## Screening crystals that contain gallium by their volume per atom

We are looking for a crystal among 12 crystals that contain gallium whose volume per atom is 22.45 Å³ to within 0.40 Å³. The volume per atom is calculated for one candidate after another, using GFN1-xTB in tblite.

The mean atomic mass is already known for every candidate and is listed in the table below.

```
candidate           mean atomic mass (u)
Al2GaIn3As6 (P3m1)                 76.47
Ga4As3P (Cm)                       66.83
AlGa5As5P (Pm)                     65.10
Ga8SbAsP6 (Cm)                     58.77
AlGa2In2As4P (Cm)                  72.67
GaB3P4 (P-43m)                     28.26
GaIn6P7 (R3m)                      69.68
Al4GaInAs6 (C222)                  61.83
Al4Ga2As3P3 (Pm)                   47.09
GaIn3As3N (Pmm2)                   81.62
Ga6BiPO14 (R3m)                    40.10
AlGa3As2P2 (Amm2)                  55.99
```

Earlier results for crystals that contain gallium show that those with a higher mean atomic mass mostly have a larger volume per atom. We used this to guide our choice of candidates. The first candidate is Ga6BiPO14, and its volume per atom comes out as 12.50 Å³. We need to bring the value up, so the next crystal should have a higher mean atomic mass. We pick GaIn3As3N (81.62 u) and get 23.10 Å³. The last two results define a straight line, which meets the target at a mean atomic mass of about 79.07 u. Of the remaining candidates, Al2GaIn3As6 with 76.47 u is nearest to this, and it gives 24.68 Å³. Against the rule of thumb, Al2GaIn3As6 takes us further from the target. The mean atomic mass is clearly not the whole story, but the search goes on. Since we are above the target, we look for a lower mean atomic mass. For GaIn6P7 it is 69.68 u, and the result is 25.89 Å³. With GaIn6P7, the value went the wrong way, contrary to what the rule of thumb suggests. Evidently the mean atomic mass alone does not decide the outcome. We carry on. We need to bring the value down, so the next crystal should have a lower mean atomic mass. We pick AlGa3As2P2 (55.99 u) and get 22.70 Å³. With this result the crystal meets the requirement, and the search stops.